# Dependence of the strain normal to the plane of SiGe2Pb (P3m1) on the biaxial strain in the (0001) plane

This section determines the biaxial strain in the (0001) plane that brings the strain normal to the plane of SiGe2Pb (P3m1) to 0.5 %, to within 0.1 %, using PBE as implemented in GPAW 26.7.0. Calculations are available only at the settings -1.6, -0.8, +0.8 and +1.6 %.

Starting at −1.6 %, the calculation produces 1.1 %. It is established that a crystal that is stretched in a plane usually gets thinner across it. Since the value so far is too high, the search moved to +0.8 %, where the calculation gave −0.4 %. From the last two runs, a linear estimate puts the target at roughly −0.64 %. At −0.8 %, the nearest setting available, the result is 0.5 %. That result is within the tolerance, and the search is complete after three runs.